We want the share of Sr replaced by Ba at which Sr4CaO5 (I4/m) has a volume per atom of 18.206 Å³, within 0.200 Å³. The calculations for this are done with PBEsol in VASP 6.6.1. The available settings are 0, 25, 50, 75 and 100 %, and runs can only be done at these values.

At 25 %, the first calculation gives 17.034 Å³.

This value is below the target. With only one run, we cannot yet tell which direction helps, so we try 0 % next and get 16.270 Å³.

If we draw a straight line through the last two results, it hits the target at about 63 %. We run the nearest available setting, 75 %, and get 18.531 Å³.

The target lies between the results at 25 % and 75 %, so the next run is at 50 %, which lies between them. It gives 17.778 Å³.

Neither 50 % nor 75 % gets within the tolerance, even though the target of 18.206 Å³ lies between their results and no setting lies between them. We take 75 % as the closest, with 18.531 Å³. For a rough idea, a straight line between the two results meets the target at about 64 %.